This section records a search for the thickness of a hydrogen-capped film with (001) faces that brings the band gap of SiGe (Pmma) to 0.89 eV, with a tolerance of 0.07 eV. All runs use vdW-DF2 in SIESTA. The geometries were taken from an earlier relaxation with PBE. Calculations are available only at the following settings: 5.6, 11.2, 16.8 and 22.4 Å.

The search begins at 22.4 Å, which gives 0.71 eV.

The first run was made at a setting at one end of the range, and its value was too low, so only settings on one side remain. The next run therefore uses 11.2 Å, which gives 1.37 eV.

Since the target falls between the values at 11.2 Å and 22.4 Å, 16.8 Å is tried next. It gives 0.94 eV.

The result agrees with the target of 0.89 eV within the tolerance, so the search stops here.